### Dependence of the lattice parameter b of ZnSnP2 (I-42d) on share of Sn replaced by Si

Target: lattice parameter b of ZnSnP2 (I-42d) equal to 7.81 Å ± 0.02 Å, varying the share of Sn replaced by Si. Method: HSE06, run in VASP. Runs can be performed at 0, 25, 50, 75 and 100 %, and at no other setting.

Run 1: at 75 %, result 7.73 Å.

Since the result lies below the target and one run fixes no direction, a further run is made at 25 %. It yields 7.92 Å.

A straight line through the two most recent runs puts the target at roughly 54 %. The next run uses 50 %, the closest possible setting, and yields 7.82 Å.

The deviation from 7.81 Å is within the tolerance. The search is complete after three runs.